# The biaxial strain in its plane at which VWSe4 (single layer) reaches a given film height

For VWSe4 (single layer), the question is which biaxial strain in its plane brings the film height to 3.23 Å, within 0.01 Å. Runs with MACE-MPA-0 in MACE settle it. Only a discrete set of settings can be examined here, namely 0, +1, +2 and +4 %.

The first run, at 0 %, gives 3.40 Å.

The first run used a setting at one end of the available range, and its value came out too high. Only the settings on one side of it therefore remain, and the next is +1 %, which gives 3.36 Å.

By a linear estimate from the two latest runs the target lies at about +4.2 %, so the next run is made at +4 %, the nearest setting available. It gives 3.23 Å.

This lies within the tolerance of the target, so the search ends after three runs.